We want the density of ZrS3 (P2_1/m) to be 3.909 g/cm³, within 0.006 g/cm³, and vary the strain along [010] under uniaxial stress to get there. The calculations use PET-OMat-S+D3(BJ) in UPET 0.3.1. Only the following settings can be run: -3, -1.5, 0, +1.5 and +3 %.

The first run, at 0 %, gives 3.861 g/cm³. So far the result is too low. From physics we know that stretching a crystal usually lowers its density. Following that, the next run is at -1.5 %, which gives 3.891 g/cm³.

From the last two results, a straight line meets the target at roughly -2.4 %. The run at -3 %, the closest available, gives 3.922 g/cm³. Settings -3 % and -1.5 % are neighbours, and their results bracket 3.909 g/cm³. Neither is close enough. The nearest result comes from -3 % (3.922 g/cm³). Linear interpolation puts the target near -2.4 %.